Using rSCAN in VASP 6.6.1, we look for the strain along [100] under uniaxial stress at which BaSrZr2O6 (Imm2) reaches a density of 5.76 g/cm³, allowing a deviation of 0.01 g/cm³. It is worth keeping in mind that the runs are limited to a fixed set of settings, namely -2, -1, 0, +1 and +2 %.

Our first run is at 0 %. It gives 5.82 g/cm³.

As stretching a crystal usually lowers its density, and the present value is too high, the search moves towards +2 %. With this setting we obtain 5.76 g/cm³. The result therefore meets the target of 5.76 g/cm³ within the tolerance, and we end the search.